For CdCu2SiTe4 (I-42m), the biaxial strain in the (110) plane is sought at which the mean nearest-neighbour distance equals 2.607 Å to within 0.002 Å. The runs use HSE06 in VASP. Calculations can be done at -2.4, -1.2, 0, +1.2 and +2.4 % and at no other setting.

At 0 %, the first run gives 2.592 Å. It is known that stretching a crystal usually moves its atoms apart. With the current value too low, the search continues at +1.2 %, which yields 2.598 Å. The last two runs, joined by a straight line, point to about +3.0 %. At +2.4 %, the nearest setting available, the result is 2.608 Å. The result lies close enough to 2.607 Å, so the search stops after three runs.